## Selecting crystals that contain silicon by mean nearest-neighbour distance

For 13 crystals that contain silicon, the question is which one has a mean nearest-neighbour distance of 1.924 Å within 0.030 Å. Runs use PBEsol with VASP, one crystal at a time.

The mean atomic mass is already known for each candidate:

| candidate | structure | mean atomic mass (u) |
|---|---|---|
| ZrHfMo2Si4 | Pmm2 | 72 |
| Ni2Ir2SiGe | P4mm | 100 |
| LaIr3Si2 | P6/mmm | 129 |
| ZnCdSi2S6 | R3 | 43 |
| YNbSi2O8 | I-4m2 | 30 |
| ZrCo3Ni3Si6 | Cmm2 | 47 |
| NiIrRuSi6 | Imm2 | 58 |
| CdFe2Co4Si | R-3m | 61 |
| K2Hg3Si2S8 | C2 | 66 |
| Co2NiRuSi8 | C2/m | 42 |
| Si4PbC5 | I-4 | 38 |
| MgGa2SiAs4 | Aem2 | 61 |
| Si3Sn | P-3m1 | 51 |

Earlier results for crystals that contain silicon show that those with a higher mean atomic mass mostly have a larger mean nearest-neighbour distance. This trend guides the choice of candidates, and it applies only to crystals that contain silicon.

First candidate: MgGa2SiAs4, giving 2.409 Å.

The next candidate, Si4PbC5, has a lower mean atomic mass of 38 u and gives 1.922 Å.

The search stops here, since this crystal meets the target. Total: two runs.